Problem: at which biaxial strain in the (001) plane does the effective electron mass of B6PN5 (Cm) reach 1.463 mₑ, to within 0.020 mₑ? We answer this with GFN1-xTB calculations in tblite 0.8.0. Keep in mind that calculations are available only at -2.4, -1.2, 0 and +1.2 %, so the answer has to be one of these settings.

We start at 0 % and obtain 1.508 mₑ. Too high. To learn which direction helps, we make a second run at -2.4 % and obtain 1.380 mₑ. From the last two runs, a linear estimate gives roughly -0.8 %. The closest available choice is -1.2 %, where we find 1.405 mₑ. There is no setting that works. The target of 1.463 mₑ falls between the results of the neighbouring settings -1.2 % and 0 %, and neither result is close enough. We take 0 %, the closer of the two, which gives 1.508 mₑ. Connecting the two results with a straight line, the target is reached at about -0.5 %.

To close, the table shows all runs in the order in which they were made.

```
strain (%)	electron mass (mₑ)
0	1.508
-2.4	1.380
-1.2	1.405
```